The aim of this search is to identify, among 11 crystals that contain tin, one whose effective hole mass equals 0.66 mₑ to within 0.08 mₑ. Each candidate was calculated individually with SIESTA at the vdW-DF-C09 level. For reference, the values of band gap obtained in earlier calculations are summarised below for all candidates.

| candidate | band gap (eV) |
|---|---|
| Ge2SnO6 (C2/c) | 1.633 |
| Cs3Sn2PbBr9 (P-3m1) | 0.549 |
| SiGe4SnN8 (R3m) | 1.255 |
| SiGeSn2O8 (C2/m) | 0.891 |
| GeSnS2 (Cc) | 0.800 |
| MgSn7O8 (R3m) | 0.789 |
| Mg4SnTeSe4 (R3m) | 0.628 |
| SnBr2 (Pnma) | 2.238 |
| SnPbO2 (Cmc2_1) | 1.289 |
| GeSnN2 (Ima2) | 0.550 |
| TiGe4SnO12 (C2) | 2.631 |

Earlier results for crystals that contain tin show that those with a larger band gap mostly have a larger effective hole mass, and this trend was used to guide the choice of candidates. For Ge2SnO6, taken first, the result is 2.65 mₑ. As the result exceeds the target, we turned to Cs3Sn2PbBr9, whose band gap is smaller (0.549 eV). The calculated value is 0.05 mₑ. A straight line through the last two results puts the target at a band gap of about 0.803 eV. Of the remaining candidates, GeSnS2 comes closest (0.800 eV), and it gives 0.33 mₑ. Joining the last two points by a straight line suggests a band gap of roughly 1.096 eV. We therefore calculated SiGe4SnN8 (1.255 eV), the closest of those left, obtaining 0.71 mₑ. The search thus ends with this crystal, whose value agrees with the target of 0.66 mₑ within the tolerance.